### Crystals of space group Pmmm: selection of a crystal with a given mean nearest-neighbour distance

Among 11 crystals of space group Pmmm, a crystal with a mean nearest-neighbour distance of 2.1466 Å ± 0.0200 Å is sought. Candidates are calculated one after another using Quantum ESPRESSO at the PBEsol level.

The mean atomic mass of each candidate is already known and is listed below.

\begin{tabular}{lr}
\hline
candidate & mean atomic mass (u) \\
\hline
Ti2TaAl3 & 59.60 \\
KNaTaNbO6 & 43.19 \\
HfTi2TaSi4 & 70.94 \\
Ta3NbRu4 & 130.00 \\
Ti2NbN3 & 38.44 \\
ZrTi2VSi4 & 43.78 \\
Zr5TiN6 & 49.00 \\
CoNiPt2 & 126.95 \\
MnFe3Ni2Pt2 & 91.25 \\
Ti2AlCu & 46.57 \\
AlCuRe2 & 115.74 \\
\hline
\end{tabular}

The choice of candidates is guided by earlier results for crystals of space group Pmmm, in which a higher mean atomic mass mostly goes with a larger mean nearest-neighbour distance.

The search begins with HfTi2TaSi4, giving 2.6083 Å. Since the value was above the target, Ti2NbN3 was tried next, with a lower mean atomic mass of 38.44 u. The result was 2.1200 Å. Joining the last two results by a straight line, the target corresponds to a mean atomic mass of approximately 40.21 u. The calculation for KNaTaNbO6, the nearest remaining candidate at 43.19 u, gave 2.1415 Å. A suitable crystal has been found in KNaTaNbO6, with 2.1415 Å, after three runs in total.